Screening crystals of space group R3m by mean nearest-neighbour distance

We look for a crystal with a mean nearest-neighbour distance of 2.51 Å, give or take 0.03 Å, among 9 crystals of space group R3m. Each candidate is calculated in turn with SevenNet-0 in SevenNet.

We start from the known mean atomic mass of each candidate, listed here.

<table>
<tr><th>candidate</th><th>mean atomic mass (u)</th></tr>
<tr><td>HfSiGe4N8</td><td>43.5</td></tr>
<tr><td>BaCaPt3O8</td><td>68.5</td></tr>
<tr><td>YAgSeO</td><td>72.9</td></tr>
<tr><td>MgSnP2</td><td>51.2</td></tr>
<tr><td>NaCNO</td><td>16.3</td></tr>
<tr><td>ZrHf2NbO8</td><td>55.8</td></tr>
<tr><td>AlGaO3</td><td>28.9</td></tr>
<tr><td>CdSn4Te4S</td><td>113.0</td></tr>
<tr><td>Si3Ge3Sn4</td><td>77.7</td></tr>
</table>

For crystals of space group R3m, earlier calculations show that the mean nearest-neighbour distance is mostly larger where the mean atomic mass is higher. We made use of this trend when choosing candidates. First we calculate AlGaO3 and obtain 1.91 Å. Since the value is too low, the next choice is BaCaPt3O8, with a higher mean atomic mass of 68.5 u. Its result is 2.11 Å. The last result falls short, so we go to Si3Ge3Sn4, where the mean atomic mass is higher (77.7 u). The calculation gives 2.56 Å. A linear estimate from the last two results gives a mean atomic mass of about 76.7 u. The closest remaining candidate is YAgSeO, at 72.9 u. It gives 2.50 Å. This crystal therefore meets the requirement, which completes the search after four runs.